For AlB2N3 (I-4m2), which biaxial strain in the (001) plane brings the Young's modulus to 538.3 GPa, within 1.0 GPa? Each trial is a PBEsol calculation in Quantum ESPRESSO 7.5. The available settings are -1.6, -0.8, 0, +0.8 and +1.6 %. There are no runs at any other setting.

The first run is at 0 % and gives 534.5 GPa.

That is too low, and one run does not tell us which way to go. So a second run at -0.8 %: it gives 541.5 GPa.

So the target of 538.3 GPa is bracketed by the neighbours -0.8 % and 0 %, yet both fall outside the tolerance. That ends the search with no setting found. -0.8 % is closest, giving 541.5 GPa. On a straight line between the two, the target would sit at about -0.43 %.